The question for this part of the work was at what biaxial strain in the (001) plane the electronic permittivity of SiC (zinc blende) comes to 7.110, within 0.010. We answered it with PBEsol calculations in Quantum ESPRESSO 7.5. The set of settings we were able to run comprises 0, +1.5, +3 and +4.5 % and nothing else.

The search opened with a run at +4.5 %, which gave 7.295. Since the first result was too high and had come from a setting at the edge of the range, every remaining candidate lay on a single side of it. The search moved to +3 %, and this run gave 7.187.

A linear estimate from the latest two points places the target at roughly +1.9 %, and the run at the nearest setting, +1.5 %, returned 7.104. The result matches the target of 7.110 within the tolerance, and with three runs made the search was finished.